For Si3N4 (P6_3/m), the pressure is adjusted until the band gap comes to 4.36 eV, within 0.01 eV. The band gap is calculated with WC in GPAW 26.7.0. The crystal structures were relaxed with r2SCAN before these calculations. Runs are available only at 0, 5, 10 and 15 GPa.

At 0 GPa, the first run gives 4.21 eV. The starting setting was the most extreme one available. Its value fell short of the target. Settings on the far side do not exist, so the search moved the other way. With 5 GPa, the value is 4.27 eV. The value moved toward the target but fell short. So the next run goes further, to 15 GPa. It gives 4.38 eV. The target lies between the results at 5 GPa and 15 GPa. The next run is at 10 GPa, between them. It gives 4.33 eV. No available setting reaches 4.36 eV within the tolerance. The bracketing neighbours are 10 GPa and 15 GPa. The closest result is 4.38 eV, from 15 GPa. A straight line through both results crosses the target at roughly 13.0 GPa.